Finding the biaxial strain in the (001) plane that gives Ge4TeSeS2 (Pm) a target band gap

At what biaxial strain in the (001) plane does Ge4TeSeS2 (Pm) reach a band gap of 0.449 eV, to within 0.040 eV? To find out, we run HSE06@PBE calculations in GPAW 26.7.0 at several settings. We started from structures that had been relaxed with rev-vdW-DF2. The set of settings that can be run is fixed to -2, -1, 0, +1 and +2 %.

At +2 %, the first calculation comes out at 1.264 eV. With the first run at the end of the range already too high, every remaining candidate lies on one side. The workflow picks 0 % and obtains 0.976 eV. That moved in the right direction, though not far enough. The next run is at -1 %, further on, and gives 0.718 eV. Drawing a straight line through the last two points puts the target near -2.0 %. We run at -2 %, the closest setting we can use, and get 0.477 eV. The result falls within the tolerance, which completes the search.